For NiAs (NiAs type), the pressure giving an elastic constant C11 of 253.94 GPa (within 2.00 GPa) is determined by PBEsol calculations in VASP 6.6.1. Calculations are available only at 0, 2, 4 and 8 GPa.

At 0 GPa, the first run yields 214.65 GPa. With the value of the first run too low at the extreme setting, the search can proceed in one direction only. It continues with 2 GPa, giving 224.75 GPa. A straight line through the last two runs reaches the target at about 7.8 GPa. The nearest available setting, 8 GPa, gives 254.47 GPa. This lies within the tolerance, and the search is complete.